The question addressed was which of 13 crystals that contain bismuth attains a volume per atom of 17.4 Å³, within 1.0 Å³. The volume per atom was calculated successively for single candidates, using SevenNet-0 with SevenNet.

Known values of the mean atomic mass for the candidates are listed as follows.

```
candidate	mean atomic mass (u)
AlIn2Bi3 (P3m1)	147.3
K2AgBi (Cmcm)	98.8
Ba2TaBiO6 (C2/m)	76.1
HoPtBi (P4_2/mmc)	189.7
GaBiO3 (R-3c)	65.3
SrCaFe2Bi4 (P4mm)	134.4
Ba3SrBi2O9 (P-3m1)	70.8
NbSi2BiO8 (I-4m2)	40.5
BaYbMg4Bi4 (C2/m)	124.4
HfPbBi2O6 (Pmm2)	90.0
Bi2SeO2 (I4/mmm)	105.8
Sr4BiSb (I4mm)	113.5
KSrZrBiO6 (F-43m)	52.3
```

Earlier results for crystals that contain bismuth show that those with a higher mean atomic mass mostly have a larger volume per atom. This is used to guide the choice of candidates.

The first candidate was AlIn2Bi3, for which a volume per atom of 38.1 Å³ was obtained.

Since the last result was too high, a candidate with a lower mean atomic mass was taken. For GaBiO3 (65.3 u), 12.0 Å³ was obtained.

A linear estimate from the last two results placed the target at a mean atomic mass of about 82.3 u. The nearest candidate left was Ba2TaBiO6 (76.1 u), which gave 16.2 Å³.

A result below the target was obtained, so HfPbBi2O6 was selected, having a higher mean atomic mass of 90.0 u. The calculation gave 17.8 Å³.

This crystal meets the tolerance and is recorded as the result of the search, which required four runs.